Finding the share of Se replaced by Te that gives PdBiSe (P2_13) the wanted formation energy

Here we search for the share of Se replaced by Te that gives PdBiSe (P2_13) a formation energy of -0.3736 eV/atom, within 0.0020 eV/atom. Each run is a calculation with PET-MAD-S 1.6 in UPET. The available settings are 0, 25, 50, 75 and 100 %, and runs can only be done at these values.

The first run, at 25 %, gives -0.3957 eV/atom.

That is too low, and one run alone does not tell us which way to go, so we make a second run at 50 %. It gives -0.3818 eV/atom.

If we draw a straight line through the last two results, it hits the target at about 65 %. We run the nearest available setting, 75 %, and get -0.3724 eV/atom.

Good, that lies within the tolerance of the target value. The search ends here.